This section records a search among 10 crystals of space group Imm2 for one with a Young's modulus of 298 GPa, with a tolerance of 3 GPa. Candidates are calculated one after another with r2SCAN using VASP 6.6.1.

Previous calculations give the formation energy for each of the candidates. These values are set out in the table that follows.

| candidate | formation energy (eV/atom) |
|---|---|
| TaNbP2 | -1.06 |
| CdHg4S5 | -0.31 |
| CdHg4Se5 | -0.34 |
| Hg3SeS2 | -0.21 |
| Ga2InAs2P | -0.44 |
| Al3AsP2 | -0.71 |
| Al2InP3 | -0.62 |
| CdHg4Te5 | -0.26 |
| Al3Sb2As | -0.36 |
| AlGa2As2P | -0.54 |

For crystals of space group Imm2, previous results indicate that the formation energy and the Young's modulus tend to move in opposite directions, a higher formation energy mostly accompanying a lower Young's modulus. The next candidate is chosen with this in mind.

For CdHg4S5, the first candidate, the Young's modulus comes out at 42 GPa. The result is below the target, which points to a crystal with a lower formation energy. TaNbP2, whose formation energy is -1.06 eV/atom, gives 297 GPa. This is the crystal sought, as its value is close enough to 298 GPa.